The target is an ionisation energy of 5.07 eV, with a tolerance of 0.04 eV, among 11 films that contain tellurium. Each candidate is calculated in turn with r2SCAN in VASP 6.6.1.

Each candidate's mean nearest-neighbour distance comes from earlier calculations and is shown in the following table.

```json
[
  {"candidate": "Zn2TeSe(11-20)", "crystal structure": "P3m1", "film": "4.2 Å", "mean nearest-neighbour distance (Å)": 2.4239},
  {"candidate": "ZnCdTe2(100)", "crystal structure": "Pmn2_1", "film": "9.0 Å", "mean nearest-neighbour distance (Å)": 2.6518},
  {"candidate": "ZnCdHgTe3(11-20)", "crystal structure": "P3m1", "film": "4.5 Å", "mean nearest-neighbour distance (Å)": 2.6722},
  {"candidate": "Ca2TeSe(11-20)", "crystal structure": "R3m", "film": "4.7 Å", "mean nearest-neighbour distance (Å)": 2.7978},
  {"candidate": "MgHg2Te2S(11-20)", "crystal structure": "P3m1", "film": "6.7 Å", "mean nearest-neighbour distance (Å)": 2.6026},
  {"candidate": "Ge3Sn2Te4Se(11-20)", "crystal structure": "R3m", "film": "8.5 Å", "mean nearest-neighbour distance (Å)": 2.7581},
  {"candidate": "Cd2TeS(11-20)", "crystal structure": "R3m", "film": "8.7 Å", "mean nearest-neighbour distance (Å)": 2.5763},
  {"candidate": "GeSnTe2(010)", "crystal structure": "Cm", "film": "6.4 Å", "mean nearest-neighbour distance (Å)": 2.7504},
  {"candidate": "Pb4Te3S(100)", "crystal structure": "C2/m", "film": "21.8 Å", "mean nearest-neighbour distance (Å)": 3.0017},
  {"candidate": "MgTe2(110)", "crystal structure": "Pa-3", "film": "12.4 Å", "mean nearest-neighbour distance (Å)": 2.8095},
  {"candidate": "NaLaTe2(10-10)", "crystal structure": "R-3m", "film": "4.0 Å", "mean nearest-neighbour distance (Å)": 3.0218}
]
```

Guided by earlier results for films that contain tellurium, the search assumes that a larger mean nearest-neighbour distance mostly means a lower ionisation energy.

First in line is Zn2TeSe(11-20), with an ionisation energy of 6.04 eV. Too high. The search turns to MgTe2(110), whose mean nearest-neighbour distance of 2.8095 Å is larger, and finds 5.04 eV. That makes it the crystal sought, and the search stops after two runs.